At which biaxial strain in the (0001) plane does the minimum direct gap of LaGaO3 (R-3c) reach 3.753 eV, within 0.040 eV? Calculations with PBE in the unnamed code are used to find out. For this, the options are -1.2, 0, +1.2 and +2.4 %, with nothing outside that list.

At 0 %, the first result is 3.474 eV. The value is too low so far. One run is not enough to tell which direction helps, so we try +2.4 % next, which gives 2.951 eV. Drawing a straight line through the last two results puts the target near -1.3 %. We run the nearest available setting, -1.2 %, and get 3.743 eV. Close enough to 3.753 eV, so no further runs are needed.